At which pressure does the density of TiSi2O6 (C222) reach 2.477 g/cm³, within 0.007 g/cm³? I answer this with rev-vdW-DF2 calculations in CP2K. For this exercise, runs are possible at 0, 2, 4 and 6 GPa only.

I start at 0 GPa and get 2.340 g/cm³. The value so far is too low. Since pressure raises the density, I know which side to search on, and I try 4 GPa next. It gives 2.431 g/cm³.

The linear estimate from the last two runs is about 6.0 GPa. I use 6 GPa, the nearest available setting, which gives 2.473 g/cm³. The result lies within the tolerance, so I am done after three runs.